**Adjusting pressure to reach a set mean nearest-neighbour distance for In3Ni2 (P-3m1)**

Objective: a mean nearest-neighbour distance of 2.5626 Å ± 0.0020 Å for In3Ni2 (P-3m1), reached by adjusting the pressure. Method: PBEsol, run in GPAW. Calculations are restricted to the settings 0, 3, 6 and 9 GPa.

The initial calculation is made at 3 GPa and returns 2.5933 Å. The result so far is too high, and pressure usually brings the atoms closer together. On that basis the search continues with 6 GPa, which returns 2.5781 Å. Fitting a straight line to the last two results puts the target near 9.1 GPa. A run at 9 GPa, the nearest available setting, yields 2.5628 Å. This agrees with the target within tolerance, which ends the search.